### Screening crystals with the Heusler structure by minimum optical phonon frequency

Here we go through 12 crystals with the Heusler structure, calculating the minimum optical phonon frequency of one at a time with PBEsol in GPAW 26.7.0, until one reaches 106.41 cm⁻¹ within 5.00 cm⁻¹.

From earlier calculations, the candidates have the following mean nearest-neighbour distances.

```
candidate  mean nearest-neighbour distance (Å)
Ni2AgGe                                  2.548
KNa2As                                   3.173
LuTlCu2                                  2.813
NiPt2Ru                                  2.622
AlGaRu2                                  2.587
ScCdAg2                                  2.874
InNi2Ge                                  2.612
VNi2Si                                   2.447
VAlFe2                                   2.450
LiRh2As                                  2.546
CrBe2Co                                  2.298
Lu2TlAg                                  3.106
```

In earlier results for crystals with the Heusler structure, a larger mean nearest-neighbour distance usually came with a lower minimum optical phonon frequency. The search makes use of this. For CrBe2Co, the first candidate, the minimum optical phonon frequency is 232.20 cm⁻¹. We need a lower value, so we choose ScCdAg2 with its larger mean nearest-neighbour distance of 2.874 Å. It gives 96.77 cm⁻¹. A straight line through the last two points reaches the target at a mean nearest-neighbour distance near 2.833 Å. The best match left is LuTlCu2, with a mean nearest-neighbour distance of 2.813 Å, which gives 110.16 cm⁻¹. This is the crystal we were after, which ends the search after three runs.